We search 13 crystals of four elements for an effective hole mass of 2.554 mₑ within 0.090 mₑ, calculating each candidate separately with SCAN in VASP 6.6.1. Before these calculations, we relax all crystal structures with PBEsol.

Earlier calculations supply these values of the minimum direct gap for the candidates:

```
candidate	structure	minimum direct gap (eV)
AlInCdO4	R3m	1.53
Na2NbSbO6	P4/mmm	2.34
GaIn2BN4	P3m1	0.66
MgZnCdO3	Cm	1.25
TaSbN2O	Fmmm	0.41
HfTiPb2O6	P4/mmm	2.02
ScIn3B2N6	Cm	0.71
YScAlN3	Imm2	1.54
MgAlInO4	R3m	3.41
ScNbPb2O6	Fm-3m	2.93
La3YSc4O12	Im-3m	3.12
AlGa2InO6	P-3m1	2.79
HfTiPb2O6	I4mm	3.01
```

This trend holds for crystals of four elements in earlier results: as the minimum direct gap gets larger, the effective hole mass mostly gets larger. It guides which candidate comes next.

For GaIn2BN4, the first candidate, the calculation yields 0.332 mₑ.

Since the value is too low, we move to a larger minimum direct gap and calculate MgAlInO4 (3.41 eV), which yields 2.547 mₑ.

That matches the target of 2.554 mₑ within the tolerance, and the search ends after two runs.